# Adjusting the basal-plane Drude plasma energy of LaH2 (fluorite) by varying the biaxial strain in the (001) plane

The question is at which biaxial strain in the (001) plane the basal-plane Drude plasma energy of LaH2 (fluorite) reaches 3.937 eV, within 0.006 eV. Calculations with r2SCAN in the unnamed plane-wave code provide the answer. Calculations are available only at -1, -0.5, +0.5 and +1 %, so the search is confined to these settings.

Starting at -1 %, the calculation gives 4.033 eV.

With the first run placed at one end of the range of settings and its result too high, the remaining candidates all lay on one side, and the following run, at +0.5 %, gave 3.936 eV.

This lies within the tolerance, and the search ended there.

The runs suggest, on interpolation, that exactly 3.937 eV is reached at about +0.485 %.